We go through 10 crystals that contain bismuth one at a time, computing the mean nearest-neighbour distance with PET-OMat-S in UPET 0.3.1, until one lands within 0.0300 Å of 2.5919 Å. Known beforehand for all candidates, the mean atomic mass is:

```
candidate,mean atomic mass (u)
Pt2Bi3Sb (R-3),190
GaIn2BBi4 (P3m1),143
GaCu2BiSe4 (I-4),90
Be3BiSb (Pmm2),72
KHf2BiO6 (Pmm2),70
MnFeBi2O6 (R3),62
In5Bi3 (I4/mcm),150
AgBiS (Pnma),116
Y2AlBiO6 (Fm-3m),51
GaInBiP (R3m),106
```

Earlier results for crystals that contain bismuth show that those with a higher mean atomic mass mostly have a larger mean nearest-neighbour distance. This guides the choice of candidates.

GaCu2BiSe4 goes first, with a mean nearest-neighbour distance of 2.5001 Å. That is too low, so we move to a crystal with a higher mean atomic mass: GaInBiP, at 106 u. It gives 2.5342 Å. Linear estimate: a mean atomic mass of about 133 u. Nearest remaining candidate: GaIn2BBi4 (143 u). Result: 2.7189 Å. From the last two results, a straight line places the target at a mean atomic mass of about 118 u. AgBiS, with 116 u, lies closest and yields 2.5449 Å. The search stops here after four runs. The results so far and the search rule put the wanted mean atomic mass between 116 u and 143 u, but none of the untried candidates falls in that range. The closest result is 2.5449 Å for AgBiS.